# Adjusting pressure to reach a target band gap for Mg3H4Se5 (P-3m1)

This section describes a search for the pressure at which the calculated band gap of Mg3H4Se5 (P-3m1) equals 2.761 eV within 0.020 eV. All runs used r2SCAN+D3(BJ) as implemented in GPAW 26.7.0. All calculations used structures that had been relaxed beforehand with PBE+D3(BJ). Runs are available at 0, 2, 4 and 6 GPa and at no other settings.

The initial setting of 0 GPa results in 3.083 eV. Since the first run was made at an extreme setting and the value obtained was too high, the remaining settings all lie on one side. Of these, 2 GPa is the next, and it gives 2.907 eV. A straight line through the last two runs reaches the target at about 3.7 GPa. The nearest available setting is 4 GPa, which gives 2.754 eV. As this falls within the tolerance, the search stops, having taken three runs in total.